Calculations with PBEsol in Quantum ESPRESSO are used to establish the biaxial strain in the (0001) plane that gives SrGaSnH (P3m1) a mean nearest-neighbour distance of 2.191 Å, to within 0.001 Å. Runs are limited to the following settings: -0.8, 0, +0.8 and +1.6 %.

The first run, at 0 %, gives 2.173 Å. Because stretching a crystal usually moves its atoms apart, a value that is too low indicates on which side the search should continue. Accordingly, +0.8 % is tried next, and 2.182 Å is obtained.

From a straight line through the two latest points, the target is expected at about +1.60 %. A run at +1.6 %, the nearest possible setting, gives 2.191 Å. The target of 2.191 Å is thus reached within the tolerance, and the search ends here.